To find out which strain along [001] under uniaxial stress brought the volume per atom of TaReW2Se8 (Pmm2) to 20.016 Å³ (within 0.020 Å³), I did a series of calculations in VASP with PBE+D3(BJ). I was limited to runs at -1.6, -0.8, 0, +0.8 and +1.6 %, so no intermediate settings were tried.

Starting at 0 %, I got 19.794 Å³.

Since stretching a crystal usually gives it more volume and the current value was too low, the next run went to +0.8 %. That run gave 19.902 Å³.

From a linear estimate based on the last two runs, the target lay at about +1.64 %. I used +1.6 %, the nearest setting available, and got 20.007 Å³.

That was within the tolerance of the target, so the search stopped there.

The runs described above, in the order they were made, were as follows:

| strain (%) | volume per atom (Å³) |
|---|---|
| 0 | 19.794 |
| 0.8 | 19.902 |
| 1.6 | 20.007 |